Which strain along [001] under uniaxial stress gives Sc2AlN3 (I4/mmm) a phonon-limited hole mobility at 300 K along the stress of 134 cm²/(V s), within 4 cm²/(V s), is the question here, and calculations with PBEsol in Quantum ESPRESSO 7.5 settle it. For the mobility, the bands were fitted to HSE06 in VASP, and the electron–phonon couplings come from a GGA in Quantum ESPRESSO. We restrict the runs to 0, +1.5, +3 and +4.5 %, and no intermediate settings are computed.

We begin at +4.5 % and obtain 96 cm²/(V s). Because the opening run already sits at the end of the range and falls short of the target, the search can only continue in one direction. The next run uses +1.5 % and yields 166 cm²/(V s). The two most recent runs define a straight line that meets the target at about +2.9 %. The run at +3 %, the nearest available setting, gives 134 cm²/(V s). With this result inside the tolerance, the search concludes.

For reference, the table below gives the full sequence of runs described so far.

```
strain (%)	phonon-limited hole mobility at 300 K along the stress (cm²/(V s))
4.5	96
1.5	166
3	134
```